This section records a search for the thickness of a film with (11-20) faces at which the work function of HfTiCN (R3m) equals 3.191 eV to within 0.010 eV. All runs used PBE in SIESTA 5.4.2. Before the calculations, the crystal structures had been relaxed with PBEsol. Calculations are possible at 4.7, 6.3, 7.8 and 9.4 Å only, and at no other setting.

At 7.8 Å, the first run gives 2.995 eV. Too low, but from one run alone I could not tell which way to move. A second run at 6.3 Å gives 3.051 eV. Since the step went the right way but stopped short, I continued to 4.7 Å, which gives 3.184 eV. With this result the search is finished, after three runs in total.